From 13 crystals of three elements, a crystal with an effective hole mass of 0.425 mₑ, within 0.040 mₑ, was sought. Each candidate was calculated individually with PBEsol in FLEUR. The geometries used here were taken from earlier relaxations with r2SCAN.

Earlier calculations had given the band gap of every candidate. These values are collected in the following table.

| candidate | band gap (eV) |
|---|---|
| CsMgSb (P4/nmm) | 0.8 |
| CaMgS2 (P4/mmm) | 2.1 |
| SrMgSe2 (P4/mmm) | 0.8 |
| CsGeBr3 (cubic perovskite) | 0.5 |
| ThPdSn (half-Heusler) | 0.3 |
| Mg4SeO3 (Pm-3m) | 3.2 |
| SrMgS2 (P4/mmm) | 1.5 |
| ZrPdGe (half-Heusler) | 0.7 |
| Sr4Sb2O (I4/mmm) | 0.9 |
| PbBrCl (P4/nmm) | 2.5 |
| KICl2 (R-3m) | 2.0 |
| SrMgO2 (P4/mmm) | 1.8 |
| YTaO4 (Cmmm) | 2.7 |

Candidates were selected using the trend found earlier for crystals of three elements: a larger band gap mostly came with a larger effective hole mass.

The initial candidate, ThPdSn, gave an effective hole mass of 0.279 mₑ.

The value was below the target. A crystal with a larger band gap, CsGeBr3 at 0.5 eV, was calculated next and yielded 0.051 mₑ.

For CsGeBr3, the value moved away from the target in spite of the rule of thumb. Other factors besides the band gap evidently played a role, and further candidates were calculated. The next candidate, Sr4Sb2O, was chosen for its larger band gap of 0.9 eV, because the previous value was too low. It gave 0.264 mₑ.

A linear estimate from the two most recent results put the target near a band gap of 1.2 eV. The closest remaining candidate was SrMgS2, with 1.5 eV, which yielded 0.427 mₑ.

This value agreed with the target of 0.425 mₑ within the tolerance, and the crystal was taken as the one sought.